Among 13 crystals of space group R3m, which one has a Debye temperature of 339.9 K to within 10.0 K? I find out by calculating candidates one by one with PET-MAD-S 1.6, in UPET. For each candidate, the table gives its mean nearest-neighbour distance from earlier calculations.

| candidate | mean nearest-neighbour distance (Å) |
|---|---|
| CsKPt4Se6 | 2.63 |
| CdPbP2 | 2.57 |
| GaIn6As5N2 | 2.40 |
| Si12GeSn | 2.37 |
| In5Sb2As2P | 2.66 |
| ZnSiAsP | 2.32 |
| Al3GaInAs5 | 2.47 |
| Al5Sb2As2P | 2.48 |
| InBSbAs | 2.30 |
| Zn2Cd2Te3Se | 2.63 |
| AuSbTe2 | 2.89 |
| B4As2PN | 1.86 |
| TiWGeC | 2.27 |

For crystals of space group R3m, earlier results show that a lower Debye temperature mostly comes with a larger mean nearest-neighbour distance. This guides my choice among the candidates.

A first calculation, for Zn2Cd2Te3Se, gives a Debye temperature of 191.8 K. To bring the value up I take Si12GeSn, whose mean nearest-neighbour distance of 2.37 Å is smaller. It yields 488.8 K. A linear estimate from the last two results places the target near a mean nearest-neighbour distance of 2.50 Å. The closest remaining candidate is Al5Sb2As2P (2.48 Å). It gives 344.6 K. So this is the crystal the search was meant to find.